### Finding the biaxial strain in the (010) plane that gives Al2Ga2InP5 (Imm2) a chosen density

The question is which biaxial strain in the (010) plane brings the density of Al2Ga2InP5 (Imm2) to 3.760 g/cm³, within 0.009 g/cm³. Calculations with LDA in VASP 6.6.1 answer it. The set of possible settings is limited to -3.6, -2.4, -1.2 and 0 %.

Starting at -3.6 % yields 3.872 g/cm³. The value so far is too high. It is known that stretching a crystal usually lowers its density. This points to -1.2 %. The run there gave 3.754 g/cm³. This matches the target within the tolerance. The search ends here. For an exact 3.760 g/cm³, interpolation between runs suggests about -1.32 %.